At which share of As replaced by N does the density of BAs (zinc blende) reach 4.391 g/cm³, within 0.090 g/cm³? Calculations with PBEsol in VASP 6.6.1 answer this. Keep in mind that the crystal can be computed at 0, 25, 50, 75 and 100 % only.

A first run is made at 50 %, and it gives 4.855 g/cm³.

Since the result is too high and one point alone does not give a direction, a second run follows at 75 %. The result is 4.329 g/cm³. That result is close enough to 4.391 g/cm³, and the search stops after two runs.